Which of 15 crystals of four elements has a formation energy of -1.795 eV/atom, within 0.100 eV/atom? We calculated the formation energy with PBEsol in SIESTA, one candidate at a time. The table below lists the mean nearest-neighbour distance of each candidate from earlier calculations.

| candidate | structure | mean nearest-neighbour distance (Å) |
|---|---|---|
| HfTiSiGe | Pm | 2.57 |
| HfSi2GeO8 | P2/m | 1.83 |
| BaZrAl2O6 | P4/mmm | 2.00 |
| Cd12TeSe9S2 | Cm | 2.62 |
| Bi4PBrO4 | C2/m | 2.45 |
| Zr2HfCN2 | Immm | 2.27 |
| La2MgHfO6 | R-3 | 2.12 |
| TiSnPbC | P3m1 | 2.27 |
| PdPt3TeSe3 | Pm | 2.47 |
| Mg2GaCuSe4 | I-42m | 2.48 |
| TaNb2Al7Co2 | Cm | 2.63 |
| LaCN2F | Cmcm | 1.78 |
| AlGaIn4As6 | Cm | 2.56 |
| CoCu2Ag3Sn2 | R3m | 2.71 |
| Ni6Sn2BiSb | Pmm2 | 2.48 |

The choice of candidates followed a trend from earlier results for crystals of four elements. In these, the mean nearest-neighbour distance and the formation energy mostly rise together.

AlGaIn4As6 was calculated first. It gives -0.252 eV/atom.

To lower the result, we chose La2MgHfO6, whose mean nearest-neighbour distance is smaller (2.12 Å). This gives -3.511 eV/atom.

The value is too low. The next candidate, Mg2GaCuSe4, has a larger mean nearest-neighbour distance of 2.48 Å and gives -0.794 eV/atom.

The result exceeds the target. Zr2HfCN2, with its smaller mean nearest-neighbour distance of 2.27 Å, gives -1.836 eV/atom.

This crystal meets the target of -1.795 eV/atom, and the search ends.